The pressure at which the mean nearest-neighbour distance of Ga3InSe2S2 (P3m1) reaches 2.4334 Å, within 0.0030 Å, is sought. It is determined by calculations with PET-OMat-S+D3(BJ) in UPET. Calculations are available only at the settings 0, 1.5, 3 and 6 GPa.

The initial run is carried out at 0 GPa and gives 2.4604 Å.

A value that is too high has been obtained up to this point. Given that pressure usually brings the atoms closer together, the next run is made at 3 GPa. The result is 2.4314 Å. Agreement with the target within the tolerance is reached, and the search is closed, two runs having been made.